This protocol describes a search for the biaxial strain in the (0001) plane at which the minimum direct gap of AlN (wurtzite) equals 4.1 eV within 0.1 eV. All runs use RPBE+D3(BJ) in PySCF. We took the crystal structures from an earlier relaxation with PBEsol. For this question, only the settings -1, 0, +1 and +2 % are open to us in the runs.

At +1 %, the first calculation gives 4.3 eV.

The result lies above the target. Since one run gives no direction, we probe at 0 % and get 4.5 eV.

A straight line through the last two runs reaches the target at about +2.0 %. The nearest available setting is +2 %, which gives 4.1 eV.

At +2 %, with 4.1 eV, the target of 4.1 eV is met after three runs.